# Finding the strain along [100] under uniaxial stress that gives Ga3P2N (Cc) a chosen minimum direct gap

At what strain along [100] under uniaxial stress does the minimum direct gap of Ga3P2N (Cc) come to 0.868 eV, within 0.010 eV? I answered this with PBEsol calculations in VASP. Only a fixed set of settings was available for the calculations, namely 0, +1, +2 and +3 %, so the answer has to be one of these.

At 0 %, the first calculation gives 1.073 eV. The first run used the setting at one end of the available range, and the value it gave was too high. This meant that only the settings on one side of it were left to try, so the next run used +2 %, which gave 0.940 eV. The last two runs, joined by a straight line, point to about +3.1 %. At +3 %, the closest setting to that, the value is 0.868 eV. The result is within the tolerance of the target, so the search finished after three runs.